Question: which of 10 crystals of space group P-4m2 reaches a maximum zone-centre phonon frequency without LO shift of 633.41 cm⁻¹, within 20.00 cm⁻¹? Candidates are taken one by one and calculated with PET-OMat-S in UPET.

The mean nearest-neighbour distance of each candidate is known from earlier calculations:

| candidate | mean nearest-neighbour distance (Å) |
|---|---|
| LiCuPbN2 | 2.2146 |
| TiTlCuN2 | 2.2007 |
| Ca3Hf3Al2C2 | 2.4947 |
| Fe2Co3Pd3 | 2.5817 |
| HfMoS4 | 2.4970 |
| TiV3Co8 | 2.4199 |
| Ni3Pt3Sn2 | 2.7285 |
| AlPN2 | 1.9178 |
| B2AsN | 1.7921 |
| MnAl2ReSn2 | 2.6707 |

To choose among the candidates, we use what earlier results show for crystals of space group P-4m2: a larger mean nearest-neighbour distance mostly comes with a lower maximum zone-centre phonon frequency without LO shift. The search begins with TiTlCuN2, whose maximum zone-centre phonon frequency without LO shift is 493.72 cm⁻¹. Too low, so a smaller mean nearest-neighbour distance is wanted next. AlPN2, with 1.9178 Å, gives 586.35 cm⁻¹. The value falls short, so the next choice is B2AsN, with a smaller mean nearest-neighbour distance of 1.7921 Å. It comes out at 804.87 cm⁻¹. After three runs, the search ends without a match. The results so far, together with the rule that guided the search, place the wanted mean nearest-neighbour distance between 1.7921 Å and 1.9178 Å, but none of the untried candidates falls in that range. The closest result was that of AlPN2, at 586.35 cm⁻¹.